Which of these 12 crystals that contain iron reaches a Fermi velocity of 2.1 ×10⁵ m/s (within 0.1 ×10⁵ m/s)? We check one candidate after another with LDA calculations in SIESTA 5.4.2. These calculations start from structures that had already been relaxed with PBE.

We already have the mean atomic mass for each candidate, so we list it here:

\begin{tabular}{lr}
\hline
candidate & mean atomic mass (u) \\
\hline
FeCoPd2 (Cmmm) & 82 \\
FeHgPt2 (P4/mmm) & 162 \\
FeCo2Ni (C2/m) & 58 \\
FeCoB2 (Amm2) & 34 \\
Fe2CoNi (P4/mmm) & 57 \\
FeAu3 (C2/m) & 162 \\
FeCoNi (Imm2) & 58 \\
FeSe (NiAs type) & 67 \\
Fe2PdPt (P4mm) & 103 \\
FeCo2Si (Heusler) & 50 \\
FeCo2Pt (Heusler) & 92 \\
FeNi (C2/m) & 57 \\
\hline
\end{tabular}

In earlier results for crystals that contain iron, the crystals with a higher Fermi velocity were mostly the ones with a higher mean atomic mass, so we use the mean atomic mass to guide the search.

Starting with FeSe, we get 2.8 ×10⁵ m/s. To bring the value down, we choose a crystal with a lower mean atomic mass, namely FeCoB2 (34 u). The result is 2.0 ×10⁵ m/s. The result falls inside the tolerance, so this crystal is the one we were after.